**Finding the share of Sn replaced by Sr that gives SnTe (rock salt) the desired lattice parameter a**

The search described below seeks the share of Sn replaced by Sr at which SnTe (rock salt) has a lattice parameter a of 6.46 Å, within 0.02 Å, with every run done with r2SCAN in VASP. Runs are available at 0, 25, 50, 75 and 100 % and at no other settings, which means the setting in question can only be one of these.

Starting at 100 %, the calculation gives 6.71 Å. The first run sat at one end of the available settings, and its value came out too high. That left settings on one side only, so the search moved to 75 %, which gave 6.64 Å. Drawing a straight line through the two most recent points puts the target at roughly 11 %, and the run at 0 %, the nearest available setting, yields 6.36 Å. From a straight line through the last two runs, the target should be reached at about 27 %. The next run is therefore made at 25 %, the nearest setting available, and gives 6.46 Å. Since the value is within the tolerance, the search ends at this run, having used four runs in total.